**The volume per atom of crystals that contain gallium: locating a match**

The task: find, among 12 crystals that contain gallium, a crystal whose volume per atom equals 28.21 Å³ to within 0.60 Å³. vdW-DF-C09 calculations in SIESTA handle one candidate at a time.

Each candidate comes with a known mean atomic mass, listed below.

| candidate | structure | mean atomic mass (u) |
|---|---|---|
| Al2GaB3N6 | Cm | 20.0 |
| TiGaNi2 | Heusler | 58.7 |
| GaSb3Te2Se4 | Cm | 100.6 |
| GaSb | R-3m | 95.7 |
| GaAgO2 | P4/mmm | 52.4 |
| GaCuSe2 | I-42d | 72.8 |
| GaAlAs2 | R3m | 61.6 |
| SrGa2P2 | P6_3/mmc | 57.8 |
| Ga2In2AsN3 | R3m | 60.8 |
| GaCuTe2 | I-42d | 97.1 |
| GaGe2SbSe5 | P3m1 | 81.3 |
| GaN | wurtzite | 41.9 |

Earlier results on crystals that contain gallium guide the search. In that group, crystals whose mean atomic mass is higher mostly have a larger volume per atom.

The search begins with GaGe2SbSe5 and obtains 23.58 Å³.

Too low, so we turn to a higher mean atomic mass and pick GaCuTe2 (97.1 u). The result is 27.84 Å³.

This meets the target 28.21 Å³, so this crystal is the one we look for. The search ends after two runs.